Here is the search for a mean nearest-neighbour distance of 2.1018 Å, within 0.0200 Å, among 15 crystals of space group Pm. The mean nearest-neighbour distance was calculated for one candidate at a time, with PBEsol in VASP. The mean atomic mass of every candidate is already known and is listed below.

| candidate | mean atomic mass (u) |
|---|---|
| MgZn3S4 | 44 |
| PtIr2RuSi4 | 99 |
| HfTa2Mo3C6 | 75 |
| Ta5Nb2WC6 | 96 |
| Ti4Nb2C3N3 | 38 |
| ZrNi2PdSi4 | 53 |
| HfSiC2 | 58 |
| AlAuRu3B7 | 50 |
| ZnIn6SiN8 | 56 |
| MgSn3O4 | 56 |
| Ga2In2As3N | 76 |
| Sc2AlGa3N6 | 34 |
| PdPt3Ge4 | 123 |
| WMoSi3Ge | 73 |
| AlGa2BP3N | 36 |

I chose candidates with one trend in mind: in earlier results for crystals of space group Pm, those with a higher mean atomic mass tend to have a larger mean nearest-neighbour distance. The first candidate was WMoSi3Ge, with a mean nearest-neighbour distance of 2.5928 Å. Too high, so I moved to a crystal with a lower mean atomic mass, namely Sc2AlGa3N6 (34 u), which gave 2.1082 Å. So this is the crystal in question, and the search ended after two runs.